We want the pressure at which BeO (wurtzite) has a c-axis thermal expansion coefficient at 300 K of 2.8 ×10⁻⁶/K, to within 0.1 ×10⁻⁶/K. The runs below use PBEsol in Quantum ESPRESSO. Only the settings 0, 3, 6 and 12 GPa can be used here, so any value in between has to be judged from these runs.

A first calculation at 0 GPa returns 4.0 ×10⁻⁶/K. Starting from an extreme setting, the first result was too high. Settings on that side are exhausted by definition, so we move inward to 6 GPa. The result there is 3.3 ×10⁻⁶/K.

The last two runs suggest, by a straight line, a setting of about 10.3 GPa. At 12 GPa, the closest available, the result is 2.8 ×10⁻⁶/K. That meets the target within the tolerance, which ends the search after three runs.

All of the runs discussed so far are summarised below, in the order in which they were performed.

```json
[
  {"pressure (GPa)": 0, "c-axis thermal expansion coefficient at 300 K (×10⁻⁶/K)": 4.0},
  {"pressure (GPa)": 6, "c-axis thermal expansion coefficient at 300 K (×10⁻⁶/K)": 3.3},
  {"pressure (GPa)": 12, "c-axis thermal expansion coefficient at 300 K (×10⁻⁶/K)": 2.8}
]
```